Finding the thickness of a film with (110) faces that gives BeSnAs2 (I-42d) the ionisation energy we want

For BeSnAs2 (I-42d), we look for the thickness of a film with (110) faces that brings the ionisation energy to 5.146 eV, within 0.006 eV. Each run uses r2SCAN+rVV10 in VASP. We take the crystal structures as relaxed beforehand with r2SCAN, and compute everything here on top of them. We can only run calculations at 4, 7.9, 11.9 and 15.8 Å, so those are the settings we have to work with.

Running first at 4 Å, we get 5.380 eV. Starting at an end of the range, we get a value that is too high. That leaves one direction to search in. 7.9 Å comes next and gives 5.214 eV. We move in the right direction, just not far enough. Next comes 11.9 Å, and it gives 5.157 eV. That step goes the right way but not far enough, so we push on to 15.8 Å, which gives 5.142 eV. We now hit 5.146 eV within the tolerance, which finishes the search after four runs.

Let's put every run in one table, in the order we made them.

| thickness (Å) | ionisation energy (eV) |
|---|---|
| 4 | 5.380 |
| 7.9 | 5.214 |
| 11.9 | 5.157 |
| 15.8 | 5.142 |